We search 12 crystals of space group Fm-3m that contain oxygen for one with a maximum instantaneous d-shell moment of 2.79 μB, within 0.01 μB. One candidate at a time is calculated with PBEsol+DMFT in w2dynamics. The crystal structures were relaxed beforehand with a different method, HSE06. DMFT describes the paramagnet at 600 K. The table below lists the maximum lasting d-shell moment for each candidate. These values come from earlier calculations.

| candidate | max. lasting moment of a d shell (μB) |
|---|---|
| Ba2AlRuO6 | 2.30 |
| Sr2ScRuO6 | 2.32 |
| RuPb2BiO6 | 2.41 |
| Ba2RuBiO6 | 2.47 |
| Ca2AlRuO6 | 2.24 |
| Ba2ScRuO6 | 2.31 |
| Ca2ScRuO6 | 2.28 |
| Ba2LuRuO6 | 2.35 |
| Sr2RuBiO6 | 2.49 |
| Ca2RuBiO6 | 2.50 |
| Ba2TlRuO6 | 2.39 |
| Ba2RuBO6 | 2.26 |

To decide which candidate to try, we use what is known about crystals of space group Fm-3m that contain oxygen. Earlier results show that those with a larger maximum lasting d-shell moment mostly have a larger maximum instantaneous d-shell moment. Candidate 1 is Sr2ScRuO6, with a calculated maximum instantaneous d-shell moment of 2.64 μB. This is too low, so the next candidate should have a larger maximum lasting d-shell moment. We take Sr2RuBiO6, whose maximum lasting d-shell moment is 2.49 μB. It gives 2.79 μB. This result is within the tolerance, so this is the crystal being sought.